The question considered here is the biaxial strain in the (110) plane at which HgPbSe2 (P-4m2) attains a mean nearest-neighbour distance of 2.770 Å, with a tolerance of 0.001 Å. Calculations with HSE06, carried out in the unnamed code, are used to answer it. Calculations are available only at 0, +1, +2 and +3 %.

At +3 %, the starting point, the calculation gives 2.773 Å.

The value obtained so far is too high. Since stretching a crystal usually moves its atoms apart, the next setting is +1 %, which gives 2.768 Å.

A straight line through the two most recent results suggests the target near +1.8 %. The closest available setting is at +2 %, and there the value is 2.771 Å.

This lies within the tolerance, and no further runs are required.

The following table gives all runs in the order in which they were made.

| strain (%) | mean nearest-neighbour distance (Å) |
|---|---|
| 3 | 2.773 |
| 1 | 2.768 |
| 2 | 2.771 |